We searched for the biaxial strain in the (0001) plane at which Fe2Ni3 (P-3m1) had a volume per atom of 10.426 Å³, allowing a deviation of 0.040 Å³. All runs used EAM in LAMMPS. We could only run calculations at -4.5, -3, -1.5 and 0 %, so we limited the search to these settings.

Our first run was at 0 %. It gave 10.917 Å³. At this point the value was too high. We knew that stretching a crystal usually gives it more volume, so we chose −1.5 % as the next setting, on the side that this pointed to. It gave 10.665 Å³. We drew a straight line through the last two results. It crossed the target at about −2.9 %, so we ran the nearest available setting, −3 %, and got 10.408 Å³. This was within the tolerance, so the search stopped here.

Here are all of the runs from this walkthrough, listed in the order they were made.

| strain (%) | volume per atom (Å³) |
|---|---|
| 0 | 10.917 |
| −1.5 | 10.665 |
| −3 | 10.408 |